**Finding the biaxial strain in the (001) plane that gives NaLiIn4Ag2S8 (C2) a desired density**

The question addressed here is at which biaxial strain in the (001) plane the density of NaLiIn4Ag2S8 (C2) reaches 4.08 g/cm³, within 0.01 g/cm³, and it is answered by PBEsol calculations in the unnamed plane-wave code. Calculations are available only at 0, +1.5, +3 and +4.5 %, so the answer can be given only in terms of these settings.

A first calculation at 0 % gives a value of 4.13 g/cm³. The present value is too high. Given that stretching a crystal usually lowers its density, the appropriate step is towards +3 %, and the run at that setting returned 4.01 g/cm³. A linear estimate based on the last two runs puts the target near +1.2 %. Since the closest setting available is +1.5 %, the run is made there, with a result of 4.07 g/cm³. Since this agrees with the target of 4.08 g/cm³ within the tolerance, no further runs are needed.